### A target volume per atom among crystals of space group I-4m2

Among 10 crystals of space group I-4m2, we looked for one with a volume per atom of 22.66 Å³, allowing 0.40 Å³, and evaluated the candidates one by one with PW91 in GPAW. The table gives the known mean atomic mass of every candidate.

| candidate | mean atomic mass (u) |
|---|---|
| Ga3As2P | 65.0 |
| AlIn2P3 | 58.3 |
| Al3As2N | 40.8 |
| Al3SbAs2 | 58.8 |
| In3As2P | 87.5 |
| Al3As2P | 43.6 |
| In3SbAs2 | 102.7 |
| Si2Ge3C | 47.7 |
| Ga3SbAs2 | 80.1 |
| GaSi | 48.9 |

Among crystals of space group I-4m2, a higher mean atomic mass has mostly gone with a larger volume per atom in earlier results, and this guides which candidate to try.

1. For GaSi, the first candidate, the volume per atom is 17.51 Å³.
2. This is too low, so we turned to a crystal with a higher mean atomic mass: Ga3As2P, whose mean atomic mass is 65.0 u, gives 22.97 Å³.

The target, 22.66 Å³, is thus matched within the tolerance, and the search ends with this crystal after two runs.